# Finding the shear strain between [001] and [010] that gives Hf2Ti2Si3Ge (Pm) a chosen mean nearest-neighbour distance

We look for the shear strain between [001] and [010] that brings the mean nearest-neighbour distance of Hf2Ti2Si3Ge (Pm) to 2.509 Å, allowing a tolerance of 0.002 Å. The calculations use PET-MAD-S 1.6 in UPET 0.3.1. Calculations are available only at 0, +1.8, +3.6 and +5.4 %, so the answer has to be one of these settings.

A first calculation at 0 % yields 2.544 Å.

The first run used a setting at the end of the available range, and its result was too high. Only settings on one side therefore remain, and the next to try is +1.8 %, which gives 2.533 Å.

Fitting a straight line to the last two runs puts the target at about +5.7 %. We take +5.4 %, as close as we can get, and find 2.508 Å.

This lies within the tolerance, so 2.509 Å counts as reached after three runs in total.